### Screening of crystals that contain gallium for a chosen minimum direct gap

Among 11 crystals that contain gallium, one with a minimum direct gap of 4.458 eV, within 0.080 eV, was sought by calculating candidates in sequence with CP2K and PBE+D3. Earlier calculations provide the following values of the mean nearest-neighbour distance for the candidates.

```json
[
  {"candidate": "GaInO3", "structure": "P6_3/mmc", "mean nearest-neighbour distance (Å)": 2.01},
  {"candidate": "AlGa4As5", "structure": "R3m", "mean nearest-neighbour distance (Å)": 2.47},
  {"candidate": "GaAlP2", "structure": "R3m", "mean nearest-neighbour distance (Å)": 2.37},
  {"candidate": "AlGa2InP4", "structure": "P-4m2", "mean nearest-neighbour distance (Å)": 2.40},
  {"candidate": "Ga3AlN4", "structure": "Pm", "mean nearest-neighbour distance (Å)": 1.93},
  {"candidate": "GaInSe2", "structure": "P6_3mc", "mean nearest-neighbour distance (Å)": 2.58},
  {"candidate": "GaInS2", "structure": "P-3m1", "mean nearest-neighbour distance (Å)": 2.45},
  {"candidate": "GaPO4", "structure": "P3_121", "mean nearest-neighbour distance (Å)": 1.60},
  {"candidate": "Ga4AsP3", "structure": "Amm2", "mean nearest-neighbour distance (Å)": 2.38},
  {"candidate": "LuGaAsP", "structure": "Pmm2", "mean nearest-neighbour distance (Å)": 2.51},
  {"candidate": "GaInTeSe", "structure": "P-6m2", "mean nearest-neighbour distance (Å)": 2.63}
]
```

Among crystals that contain gallium, a larger mean nearest-neighbour distance has mostly gone with a smaller minimum direct gap in earlier results. This guided the choice of candidates.

A first calculation for GaInO3 gave 1.531 eV.

The value was too low. GaPO4 has a smaller mean nearest-neighbour distance (1.60 Å) and gave 4.406 eV.

Its value matches the target of 4.458 eV within the tolerance, so this is the crystal I was looking for.